Using VASP 6.6.1 with r2SCAN, candidates from 11 crystals of space group Pbam that contain oxygen are calculated one by one until the lattice parameter a matches 4.956 Å within 0.050 Å. The mean atomic mass of each candidate is already known and is listed below:

```
candidate  mean atomic mass (u)
Ca2SnO4                    37.6
Cd2SnO4                    58.2
Cd2PbO4                    70.9
PbZrO3                     69.3
Mg2SiO4                    20.1
V2O5                       26.0
Zn2SnO4                    44.8
Sr2PbO4                    63.8
Ca2PbO4                    50.2
Ba2PbO4                    78.0
Ca2HfO4                    46.1
```

To pick the next candidate, we use a trend seen in earlier results for crystals of space group Pbam that contain oxygen: a higher mean atomic mass mostly comes with a larger lattice parameter a.

Starting with Zn2SnO4, the result is 5.198 Å.

Since the result is too high, we pick a crystal with a lower mean atomic mass, namely Ca2SnO4 (37.6 u), and get 5.763 Å.

Against the rule of thumb, Ca2SnO4 takes the result further from the target. Clearly mean atomic mass is not the only factor, and the search continues. Since the result is too high, we pick a crystal with a lower mean atomic mass, namely Mg2SiO4 (20.1 u), and get 4.982 Å.

This crystal matches the target of 4.956 Å within the tolerance, so it is the one we were looking for.